We look for the biaxial strain in the (0001) plane that brings the density of Zr2NbO6 (P-3m1) to 6.055 g/cm³ within 0.010 g/cm³, using PET-OMat-S in UPET. Runs are possible at 0, +1.2, +2.4 and +3.6 %, and at no other setting.

The search begins at 0 %, which gives 6.222 g/cm³. The current result is too high. We use the fact that stretching a crystal usually lowers its density and choose +2.4 % as the next setting. This run gives 6.090 g/cm³. Through the last two results, a straight line hits the target near +3.0 %. At +3.6 %, the nearest setting we can use, we get 6.035 g/cm³. Between the neighbouring settings +2.4 % and +3.6 % the result passes the target 6.055 g/cm³, but neither run lands within the tolerance. Of the two, +3.6 % gives the closer value, 6.035 g/cm³. Interpolating linearly, we place the target at roughly +3.2 %.